### Steering Sc2AlInO6 (R3) towards a target in-plane stress through the biaxial strain in the (0001) plane

Calculations with PBE, run in VASP 6.6.1, are used to find the biaxial strain in the (0001) plane that brings the in-plane stress of Sc2AlInO6 (R3) to 5.3 GPa, allowing 0.7 GPa either way. The choice is limited, as the calculations can be carried out only at -2, -1, +1 and +2 %.

Starting at -1 %, we obtain -3.9 GPa. At this point the value is too low. It is well established that more stretching needs more tensile stress, so +2 % is the sensible next step. It gives 7.1 GPa.

Because the target falls between the results for -1 % and +2 %, the next setting is +1 %, which lies between them. It gives 3.6 GPa. No available setting hits the target. The neighbouring settings +1 % and +2 % bracket 5.3 GPa, yet both miss it by more than the tolerance allows. The nearest result comes from +1 %, with 3.6 GPa. Interpolating linearly between them puts the target at roughly +1.5 %.

Here, for completeness, are all the calculations in the order they were done.

<table>
<tr><th>strain (%)</th><th>in-plane stress (GPa)</th></tr>
<tr><td>-1</td><td>-3.9</td></tr>
<tr><td>2</td><td>7.1</td></tr>
<tr><td>1</td><td>3.6</td></tr>
</table>